Searching crystals that contain iodine for a wanted Debye temperature

Which of these 8 crystals that contain iodine has a Debye temperature of 169 K, within 3 K? I calculated the Debye temperature one candidate at a time with PBE in ABINIT 10.8.3. Here is the known mean atomic mass for every candidate:

```
candidate                  mean atomic mass (u)
CsBaI3 (cubic perovskite)                 130.2
CsKICl (R3m)                               83.6
ScSnSe2I (I-4m2)                           89.7
CsSrI3 (cubic perovskite)                 120.2
CsPbI3 (cubic perovskite)                 144.2
CsRbICl (P4mm)                             95.2
CuI (zinc blende)                          95.2
RbPbI3 (cubic perovskite)                 134.7
```

Earlier results for crystals that contain iodine show that those with a higher mean atomic mass mostly have a lower Debye temperature. That guides which candidate to try.

First candidate: CsSrI3. Its Debye temperature comes out at 113 K. That's too low, so next is a crystal with a lower mean atomic mass: ScSnSe2I, at 89.7 u. It gives 169 K. So this crystal is the one, and no further candidates need checking.